For Ag (R-3m), we search for the pressure that brings the volume per atom to 16.4 Å³, accepting any result within 0.1 Å³. All runs use EAM in LAMMPS 22 Jul 2025. Runs are available at 0, 2, 4 and 8 GPa and at no other settings.

A first calculation at 0 GPa returns 17.0 Å³. The value obtained so far is too high. Since pressure lowers the volume per atom, the next run uses 4 GPa, which gives 16.4 Å³. The result is close enough to the target of 16.4 Å³, and no further runs are needed.